Which of 9 crystals of space group R3m that contain sulfur has a band gap of 1.5 eV, within 0.1 eV? To find out, we calculate the band gap with PBE+D3(BJ) in Quantum ESPRESSO, one candidate at a time. The structures themselves come from an earlier relaxation with PBEsol, not from the method used for the properties. For each candidate we already know the mean atomic mass, as the following table shows.

```
candidate	mean atomic mass (u)
Mg2TeS	52.1
InAgTeS	95.6
Cd5Se2S3	81.6
NaBiSeS	85.8
Zn7Se3S4	58.8
Mg2SeS	39.9
Zn4CdS5	53.4
CdHgS2	94.3
Mg4TeSeS2	46.0
```

Earlier results for crystals of space group R3m that contain sulfur show that those with a higher mean atomic mass mostly have a smaller band gap. We used this to guide our choice of candidates.

First we calculate Zn4CdS5, which gives 1.7 eV. That is too high. The next candidate should have a higher mean atomic mass, so we choose Cd5Se2S3, with 81.6 u, and obtain 0.7 eV. Drawing a straight line through the last two results, we expect the target near a mean atomic mass of 59.0 u. The closest remaining candidate is Zn7Se3S4 (58.8 u), which yields 1.5 eV. This crystal fulfils the target of 1.5 eV. It is the one we were looking for, found after three runs.